This search goes through 9 crystals of four elements to find one with a volume per atom of 9.81 Å³, within 0.50 Å³. The volume per atom is calculated with MACE-MPA-0 in MACE, one candidate at a time. As a starting point, the known mean atomic mass of every candidate is listed in the table below.

| candidate | structure | mean atomic mass (u) |
|---|---|---|
| Cs2SnPbI6 | P4/mmm | 135.31 |
| Li2Co3SbO8 | R-3m | 31.46 |
| LaTa2AlO8 | P2 | 54.65 |
| TiTaZnSi | Fmmm | 80.57 |
| Co2PtIrSi4 | Pm | 77.19 |
| Mg2Co3Pt3C2 | P-4m2 | 83.47 |
| SiGe2SnO8 | Pmm2 | 35.00 |
| ZnCu2SiSe4 | I-4 | 67.06 |
| Nb2Cr2CN | P2_1/m | 52.64 |

For crystals of four elements, earlier results show a common pattern: when the mean atomic mass is higher, the volume per atom is mostly larger as well. Let's use that to pick candidates. We begin with ZnCu2SiSe4. Its calculated volume per atom is 21.89 Å³. That is too high, so next is a crystal with a lower mean atomic mass: SiGe2SnO8, at 35.00 u. It gives 10.00 Å³. This crystal matches the target, which ends the search after two runs.